**Search over biaxial strain in the (100) plane for the target density of PtS (P4_2/mmc)**

The goal is the biaxial strain in the (100) plane that brings the density of PtS (P4_2/mmc) to 10.017 g/cm³, with a tolerance of 0.010 g/cm³. The runs use GFN1-xTB in tblite. We can run calculations only at -3, -1.5, +1.5 and +3 %.

At +1.5 %, the first calculation yields 10.067 g/cm³. The current result is too high, and stretching a crystal usually lowers its density. The next run therefore uses +3 % and yields 10.023 g/cm³. The result matches the target of 10.017 g/cm³ within the tolerance, and the search stops after two runs.